Among 11 crystals that contain tantalum, we look for one with a Debye temperature of 406.15 K, to within 20.00 K. Each candidate is calculated in turn, with PET-MAD-S 1.6 in UPET.

Each candidate's mean atomic mass is known in advance, and the table lists it.

<table>
<tr><th>candidate</th><th>structure</th><th>mean atomic mass (u)</th></tr>
<tr><td>Zr2TaC2N</td><td>I4/mmm</td><td>66.90</td></tr>
<tr><td>Ta3NbN5</td><td>Cm</td><td>78.42</td></tr>
<tr><td>Ta5NbC3</td><td>Cm</td><td>114.85</td></tr>
<tr><td>Ta3AgPtW3</td><td>Pmmm</td><td>174.66</td></tr>
<tr><td>KTaSe3</td><td>cubic perovskite</td><td>91.39</td></tr>
<tr><td>TaNb2VN4</td><td>P3m1</td><td>59.22</td></tr>
<tr><td>HfTa2WC4</td><td>R3m</td><td>96.53</td></tr>
<tr><td>TaWSi2Ge2</td><td>Amm2</td><td>94.37</td></tr>
<tr><td>TaRh3</td><td>Cu3Au type</td><td>122.42</td></tr>
<tr><td>TaV3B4</td><td>Cm</td><td>47.13</td></tr>
<tr><td>TiTaW6</td><td>Pmmm</td><td>166.48</td></tr>
</table>

Among crystals that contain tantalum, a higher mean atomic mass mostly goes with a lower Debye temperature, according to earlier results. That helps us pick the next candidate.

Our first calculation, for Zr2TaC2N, gives 580.72 K. The value is too high. Going to a higher mean atomic mass, the next candidate is Ta5NbC3 at 114.85 u, giving 393.55 K. That is within the tolerance, so the search is over.